The goal is a shear modulus of 22 GPa, to within 5 GPa, among 11 crystals that contain niobium. Candidates are calculated one after another with PET-MAD-S 1.6 in UPET 0.3.1.

Table: formation energy of each candidate, from earlier calculations.

```
candidate            formation energy (eV/atom)
Ta2NbWC4 (R3m)                          −0.4885
LaNbSi2 (Pmn2_1)                        −0.6179
NbMoN2 (Pnnm)                           −0.8657
Nb7Mo (I4/mmm)                          −0.0213
NbZn2 (cubic Laves)                     −0.2547
ZrNb3N4 (R-3m)                          −1.3342
NbMo3 (R-3m)                            −0.0429
NbWSiC (Pmm2)                           −0.1178
Zr4Ti2NbMoSi8 (Cm)                      −0.7791
NbMo2N3 (P6_322)                        −0.7417
Ta2Nb3VN6 (P3m1)                        −1.3453
```

Earlier results for crystals that contain niobium show that those with a higher formation energy mostly have a lower shear modulus. This guides the choice of candidates.

We start with LaNbSi2 and obtain 65 GPa. Above the target. Next is NbZn2, whose formation energy is higher at −0.2547 eV/atom, with a result of 74 GPa. Against the rule of thumb, the value for NbZn2 is further from the target. The formation energy is clearly not the whole story. Since that is too high, Nb7Mo, with a higher formation energy of −0.0213 eV/atom, is next. Result: 20 GPa. It meets the target 22 GPa, and the search ends with this crystal.